The aim is to find the strain along [100] under uniaxial stress that gives ScInCu2O4 (P2/m) a volume per atom of 12.900 Å³, within 0.010 Å³. This is worked out with a series of calculations using PBEsol in VASP. The possible settings are -4.5, -3, -1.5 and 0 %. Runs at other values are not an option.

At 0 %, the first calculation comes out at 13.191 Å³. The value so far is too high. Since stretching a crystal usually gives it more volume, the next setting to try is -3 %, which gives 12.995 Å³. A linear estimate from the last two runs points to about -4.5 %. The nearest setting we can use is -4.5 %, and it gives 12.899 Å³. This is close enough to the target of 12.900 Å³, and the search stops.

For reference, here are all the runs, in the order they were carried out.

| strain (%) | volume per atom (Å³) |
|---|---|
| 0 | 13.191 |
| -3 | 12.995 |
| -4.5 | 12.899 |